Among 15 crystals of space group P3m1, which one comes to a band gap of 2.4 eV, within 0.1 eV? To find out, mBJ calculations are run in VASP, one crystal at a time. Before these calculations, the structures had been relaxed with PBE.

We already have the mean atomic mass for all candidates, as listed here.

```
candidate	mean atomic mass (u)
MgBeO2	16.3
Zn6Hg2SeS7	68.6
Zn5CdS6	52.6
In3SbAs2	102.7
YAlGaN3	37.9
B2PN	16.7
ZnSiN2	30.4
MgZn7S8	46.2
Al3SbAs2	58.8
ZnIn6SiN8	55.9
Ga3SbAs2	80.1
CsLiS2	51.0
ZnCdTe2	108.2
AlGa2As3	65.2
ZnBeO2	26.6
```

Earlier results for crystals of space group P3m1 show that those with a higher mean atomic mass mostly have a smaller band gap. This guides the choice of the next candidate. The first candidate is MgBeO2, with a band gap of 5.9 eV. That is above the target, so the next candidate has a higher mean atomic mass: Ga3SbAs2, at 80.1 u. It gives 0.2 eV. A straight line through the last two results puts the target at a mean atomic mass of about 55.5 u. Of the crystals left, ZnIn6SiN8 comes nearest, at 55.9 u, and gives 0.7 eV. Too low, so a lower mean atomic mass is wanted next. ZnBeO2, with 26.6 u, gives 2.4 eV. The result is within the tolerance. This is the crystal we were searching for.